This brief looks among 9 crystals that contain sulfur for one with an effective hole mass of 0.17 mₑ, with a tolerance of 0.04 mₑ. Runs use PBEsol in PySCF, one candidate at a time. I used structures that had already been relaxed with r2SCAN.

Earlier calculations give the band gap of each candidate:

| candidate | structure | band gap (eV) |
|---|---|---|
| Sn4Se3S5 | R3m | 0.6 |
| Cd5Se4S | R3m | 0.4 |
| KNbS3 | R3m | 0.4 |
| ZnCdSeS | P3m1 | 0.6 |
| ZnPbSeS | P3m1 | 0.5 |
| LiIrS2 | P-3m1 | 1.0 |
| La6Ag2SiGeS14 | P3 | 1.8 |
| KIrS2 | P-3m1 | 1.1 |
| LiSbS2 | P3m1 | 0.6 |

Guide for the choice: in earlier results for crystals that contain sulfur, crystals with a larger band gap have mostly had a larger effective hole mass.

First, Sn4Se3S5: 1.24 mₑ.

Above the target, so the next candidate should have a smaller band gap. Cd5Se4S, at 0.4 eV, gives 0.14 mₑ.

It matches the target of 0.17 mₑ, and I stop after two runs.